We ask what pressure brings the volume per atom of BaSe (rock salt) to 33.79 Å³, allowing a deviation of 0.20 Å³. The answer is sought through calculations with PBEsol in GPAW. Runs are possible at no settings other than 0, 2, 4 and 8 GPa, so the question can be answered only to within the spacing of this set.

At 0 GPa, the starting point, the result is 35.37 Å³. It is known that pressure lowers the volume per atom. With the current value too high, this fixes the side on which the search must continue, and the run with 4 GPa returned 32.57 Å³. A linear estimate from the last two results places the target at about 2.3 GPa, so the next run is made at 2 GPa, the closest setting available, and gives 33.82 Å³. That is close enough to 33.79 Å³, so no further run is needed.